Using the unnamed code with r2SCAN, we look for the biaxial strain in the (0001) plane at which the maximum zone-centre phonon frequency without LO shift of Rh3Si2 (P-3m1) comes to 331.17 cm⁻¹, to within 3.00 cm⁻¹. Runs are possible only at -2, -1, 0, +1 and +2 %.

At 0 %, the first run gives 365.33 cm⁻¹. Since the value is too high and a single run cannot tell the direction, -1 % is tried next, giving 380.46 cm⁻¹. Drawing a straight line through the last two points puts the target near +2.3 %, so +2 % comes next and gives 332.35 cm⁻¹. The target of 331.17 cm⁻¹ is met within the tolerance, and the search is complete after three runs.